Among 15 crystals of space group C2/m, one with a density of 14.5 g/cm³, within 0.2 g/cm³, was searched for by calculating candidates one by one with PET-OMAD-S in UPET 0.3.1.

Each candidate's mean atomic mass, known in advance, appears in the table below.

| candidate | mean atomic mass (u) |
|---|---|
| NiCu4 | 62.58 |
| Ca6AlAu | 58.05 |
| ZrTiC2 | 40.78 |
| HfTa3C2 | 124.23 |
| ScGa2Cu3O6 | 39.25 |
| InAg7O4 | 77.83 |
| Pb10SeS9 | 121.98 |
| GaInN2 | 53.14 |
| Ti6C5 | 31.57 |
| HfWO5 | 63.19 |
| GaInSbAs | 95.31 |
| Na3Lu2YS6 | 58.35 |
| ZrHf2Ti2N5 | 61.40 |
| Ge4Te3Se | 94.04 |
| BaBiO3 | 78.86 |

In earlier results for crystals of space group C2/m, those with a higher mean atomic mass were mostly found to have a higher density, and the candidates were selected accordingly. Starting with NiCu4, we obtain a density of 9.4 g/cm³. With the value below the target, we turned to HfTa3C2, whose mean atomic mass is higher at 124.23 u, giving 14.6 g/cm³. With this result within the tolerance, the crystal meets the target of 14.5 g/cm³, and no further candidates were examined.